# A survey of films with (110) faces for a chosen surface energy

Calculations with r2SCAN in VASP 6.6.1 are used to identify which of 10 films with (110) faces reaches a surface energy of 0.51 J/m², within 0.04 J/m², by taking the candidates one at a time.

Each candidate's mean nearest-neighbour distance is available from earlier calculations, and the table that follows sets these values side by side.

<table>
<tr><th>candidate</th><th>crystal structure</th><th>film</th><th>mean nearest-neighbour distance (Å)</th></tr>
<tr><td>Li2Se(110)</td><td>antifluorite</td><td>17.0 Å</td><td>2.5561</td></tr>
<tr><td>GaAgSe2(110)</td><td>I-42d</td><td>6.3 Å</td><td>2.4132</td></tr>
<tr><td>ZnTe(110)</td><td>zinc blende</td><td>8.7 Å</td><td>2.5976</td></tr>
<tr><td>RbBr(110)</td><td>rock salt</td><td>14.9 Å</td><td>3.4033</td></tr>
<tr><td>CdZnS2(110)</td><td>I-42d</td><td>7.9 Å</td><td>2.3354</td></tr>
<tr><td>SnPbTe2(110)</td><td>P4/mmm</td><td>6.4 Å</td><td>2.9457</td></tr>
<tr><td>SnO2(110)</td><td>rutile</td><td>13.5 Å</td><td>2.0274</td></tr>
<tr><td>TiO2(110)</td><td>I4_1/amd</td><td>4.0 Å</td><td>1.8290</td></tr>
<tr><td>SrS(110)</td><td>rock salt</td><td>16.9 Å</td><td>2.9561</td></tr>
<tr><td>NiSi(110)</td><td>P4/mmm</td><td>9.2 Å</td><td>2.4063</td></tr>
</table>

For films with (110) faces, earlier results suggest that the mean nearest-neighbour distance and the surface energy tend to move in opposite directions: a larger mean nearest-neighbour distance mostly comes with a lower surface energy. This guides the choice of candidates. For the first candidate, ZnTe(110), the surface energy is found to be 0.32 J/m². Because the last value is too low, the next candidate should have a smaller mean nearest-neighbour distance. GaAgSe2(110), at 2.4132 Å, is chosen and yields 0.36 J/m². The result falls short of the target. We therefore choose CdZnS2(110), with its smaller mean nearest-neighbour distance of 2.3354 Å, and the calculation gives 0.49 J/m². With that, the search is over, since this crystal matches the target within the tolerance after three runs.